Fe2AsI (R3m): finding the pressure that gives a wanted net spin moment per atom

We looked for the pressure at which the net spin moment per atom of Fe2AsI (R3m) comes to 1.248 μB, allowing a tolerance of 0.006 μB. Each run used r2SCAN+rVV10 in VASP. The geometries used here come from an earlier relaxation with rev-vdW-DF2, not with the method that produced the tabulated values. Calculations are available only at the following settings: 0, 1.5, 3, 4.5 and 6 GPa.

Starting from 0 GPa, the first result is 1.372 μB.

The first run sat at one end of the available settings and its value came out too high. That leaves only the settings on one side, so the next run uses 1.5 GPa, which gives 1.298 μB.

From the last two runs, a linear estimate places the target at about 2.5 GPa. At 3 GPa, the closest available setting, the result is 1.261 μB.

Still short of the target, though in the right direction. A run further along, at 4.5 GPa, yields 1.230 μB.

Neither 3 GPa nor 4.5 GPa gives a result within the tolerance, although these two neighbours enclose the target of 1.248 μB. A straight line between their results reaches the target near 3.6 GPa. The best available setting is 3 GPa, which gives 1.261 μB.